Adjustment of pressure to set the lattice parameter a of GeSnTeS (P4/mmm)

At which pressure does the lattice parameter a of GeSnTeS (P4/mmm) come to 4.128 Å, within 0.004 Å? Runs with PBE in ABINIT were made to find out. Runs were possible only at the following settings: 0, 1, 2 and 3 GPa.

A first run at 0 GPa gave 4.177 Å. The value so far was too high. Since pressure usually shortens the lattice parameters, the next run used 1 GPa, which gave 4.151 Å. A straight line through the last two runs reached the target at about 1.9 GPa. The nearest setting available, 2 GPa, gave 4.127 Å. This was within the tolerance, and the search ended after three runs.